The task is to find, among 13 crystals that contain nitrogen, one with a minimum direct gap of 0.6 eV to within 0.1 eV. I run r2SCAN in VASP 6.6.1 for one candidate after another. I took the structures from an earlier relaxation with PBE+D3(BJ).

The mean atomic mass of all candidates is known beforehand. It is given in the following table.

| candidate | structure | mean atomic mass (u) |
|---|---|---|
| Ga4PN3 | Pmm2 | 43.99 |
| AlB2PN2 | Cm | 17.93 |
| B4PN3 | Pmm2 | 14.53 |
| Zn2NCl | P3m1 | 45.05 |
| InSbPN | P3m1 | 70.39 |
| GaAlN2 | P-6m2 | 31.18 |
| InAlN2 | P-6m2 | 42.45 |
| AlB7N8 | Imm2 | 13.42 |
| AlB5N6 | Amm2 | 13.76 |
| YAl2N3 | P-3m1 | 30.82 |
| ZrTiN2Cl2 | P2/m | 39.67 |
| GaB5P2N4 | Cm | 20.15 |
| MgZnBrN | R3m | 45.90 |

Earlier results for crystals that contain nitrogen show that those with a higher mean atomic mass mostly have a smaller value of minimum direct gap. I use this to choose the next candidate.

I start with AlB2PN2, which gives 2.2 eV. Too high, so I move to a higher mean atomic mass and pick Ga4PN3 (43.99 u). The result is 0.8 eV. From the last two results, a linear estimate puts the target at a mean atomic mass of about 47.71 u. Among the remaining crystals, MgZnBrN is closest with 45.90 u. It gives 1.7 eV. The rule of thumb fails for MgZnBrN: its result is further from the target. So the mean atomic mass does not settle it, and I keep searching. We are above the target. The next crystal, InSbPN, has a higher mean atomic mass (70.39 u) and gives 0.6 eV. This is the crystal I was looking for, so the search ends here.